Setting the strain along [11-20] under uniaxial stress for a given minimum direct gap of Ga2O3 (R-3c)

The question is at which strain along [11-20] under uniaxial stress the minimum direct gap of Ga2O3 (R-3c) reaches 2.74 eV, within 0.01 eV. It is answered by vdW-DF-cx calculations in SIESTA 5.4.2. All structures had been relaxed beforehand, with PBEsol. The runs are restricted to -2.4, -1.2, 0, +1.2 and +2.4 %.

The first run is made at −2.4 %, and 2.95 eV is obtained. Too high a value was returned by the first run, made at an extreme setting. This left settings on a single side, of which 0 % was taken next. It gave 2.93 eV. The value moved toward the target without reaching it. Going further, to +1.2 %, gives 2.84 eV. The linear estimate from the last two runs is about +2.5 %. At +2.4 %, the closest setting available, 2.74 eV is obtained. The result lies close enough to the target, and no further runs are needed. In total, four runs were made.